Selection of a crystal with a required elastic constant C11 from crystals that contain lithium

The aim is to identify, among 15 crystals that contain lithium, one whose elastic constant C11 equals 76 GPa within 5 GPa. Each candidate is calculated separately in GPAW using r2SCAN.

The volume per atom of each candidate is known from earlier calculations and is listed below.

| candidate | structure | volume per atom (Å³) |
|---|---|---|
| Ca2LiIn | Heusler | 28.7 |
| Li2InAg | Heusler | 16.9 |
| LiGa2Au | Heusler | 15.8 |
| LiMgSb | half-Heusler | 21.2 |
| LiAu3 | Cu3Au type | 16.6 |
| LiZn2Rh | Heusler | 13.3 |
| Li3SbS4 | P-43m | 29.0 |
| Li2AgSn | Heusler | 17.1 |
| LiPd2Ge | Heusler | 13.7 |
| Li2CdGe | Heusler | 16.4 |
| Li2CuPb | F-43m | 16.4 |
| Li2Se | antifluorite | 18.1 |
| LiAl | Fd-3m | 16.1 |
| LiCl | rock salt | 16.8 |
| Li3SbTe4 | P-43m | 39.4 |

The search is guided by earlier results for crystals that contain lithium: in these, a larger volume per atom is mostly accompanied by a lower elastic constant C11.

The first candidate is LiZn2Rh, whose elastic constant C11 comes out as 130 GPa. Too high, so Li2Se is tried next, with a larger volume per atom of 18.1 Å³. Its result is 69 GPa. Linear estimation from the two latest results points to a volume per atom near 17.5 Å³. The remaining candidate closest to this is Li2AgSn (17.1 Å³), for which the result is 48 GPa. The result for Li2AgSn moved away from the target, contrary to the rule of thumb, which shows that the volume per atom alone does not decide the outcome. The search continues. With the value too low, LiPd2Ge is chosen next for its smaller volume per atom of 13.7 Å³. The calculation returns 144 GPa. A straight line through the last two results puts the target at a volume per atom of about 16.1 Å³. Among the remaining candidates, LiAl comes nearest, with 16.1 Å³, and it gives 78 GPa. After five runs, LiAl is found to meet the 76 GPa target, with a calculated value of 78 GPa.